The question is which of 17 crystals that contain indium has an estimated Vickers hardness of 3.45 GPa, within 0.20 GPa. I calculate the estimated Vickers hardness with PBE in VASP, one candidate at a time.

Earlier calculations give the formation energy for each candidate, listed below.

```
candidate	formation energy (eV/atom)
AlIn2N3 (I-4m2)	-0.3360
GaIn3SbP3 (R3m)	-0.1820
Al2In2As3P (Pmm2)	-0.3600
AlGa3InSb5 (R3m)	-0.1367
InN (wurtzite)	0.0911
In4AsP3 (P-43m)	-0.2315
In5AsP4 (Imm2)	-0.2325
In2AsP (R3m)	-0.2304
GaIn4As3P2 (Imm2)	-0.2465
In6AsP5 (C222)	-0.2333
AlInAs2 (P-4m2)	-0.3494
GaIn2P3 (Cmc2_1)	-0.2837
GaIn2Sb3 (Imm2)	-0.1280
Ga2InSb3 (P6_3mc)	-0.1160
In3AsP2 (I-4m2)	-0.2298
Al4InSb5 (R3m)	-0.1432
AlGaIn2P4 (P-42m)	-0.3589
```

Among crystals that contain indium, a higher formation energy mostly goes with a lower estimated Vickers hardness, according to earlier results. That guides which candidate I try.

For AlInAs2, the first candidate, the estimated Vickers hardness comes out at 4.78 GPa. The value is too high. Next is GaIn4As3P2, with a higher formation energy of -0.2465 eV/atom, and it gives 4.47 GPa. Since the result lies above the target, I pick GaIn3SbP3, whose formation energy is higher at -0.1820 eV/atom. It gives 4.37 GPa. Too high, so I move to a higher formation energy. Ga2InSb3 has -0.1160 eV/atom and comes out at 3.48 GPa. This lies within the tolerance, so the search ends with this crystal after four runs.